### Choice of strain along [010] under uniaxial stress for a target mean nearest-neighbour distance of Ti3NiSi4 (Pm)

For Ti3NiSi4 (Pm), the strain along [010] under uniaxial stress giving a mean nearest-neighbour distance of 2.4249 Å (within 0.0004 Å) is determined by MACE-MPA-0 calculations in MACE 0.3.16. Results can be obtained for 0, +0.5, +1 and +1.5 %, but not for intermediate or other settings.

We start at 0 % and obtain 2.4228 Å. The value so far is too low. Since stretching a crystal usually moves its atoms apart, the next setting is +1 %, which gives 2.4279 Å. By linear estimate from the last two runs, the target lies at about +0.41 %. The run at +0.5 %, the nearest setting available, gives 2.4251 Å. This is within tolerance of the target, 2.4249 Å, and the search ends after three runs.

Summary of all runs in order of execution:

| strain (%) | mean nearest-neighbour distance (Å) |
|---|---|
| 0 | 2.4228 |
| 1 | 2.4279 |
| 0.5 | 2.4251 |